Which of these 11 crystals of space group P4/mmm that contain copper reaches a bulk modulus of 89.2 GPa, to within 4.0 GPa? To find out, we run PBEsol calculations in the unnamed code, one crystal after another. Earlier calculations give the mean nearest-neighbour distance of all candidates, collected in the following table.

```
candidate	mean nearest-neighbour distance (Å)
In4CuAu	2.7412
Ti3Cu2Mo	2.6382
CuPd2Sn	2.7035
TaCuIr2	2.6793
Ti2CuW	2.6779
Zn2CuPd	2.5494
MgCu3O4	2.0808
Hf2AlCu	2.8197
In4CuPd	2.7226
Al4GaCu5	2.5773
YScCu2	2.8763
```

The search draws on a trend seen in earlier results for crystals of space group P4/mmm that contain copper: a larger mean nearest-neighbour distance mostly comes with a lower bulk modulus.

Our first calculation is for Al4GaCu5, with a result of 124.3 GPa. The result is above the target. Next is CuPd2Sn, whose mean nearest-neighbour distance is larger at 2.7035 Å, and it comes out at 166.1 GPa. With CuPd2Sn, the result moved away from the target. The mean nearest-neighbour distance is a useful guide here, but not a complete one. We need to come down, so we try YScCu2, whose mean nearest-neighbour distance of 2.8763 Å is larger. The calculation gives 86.4 GPa. This crystal meets the target within the tolerance. The search took three runs in total.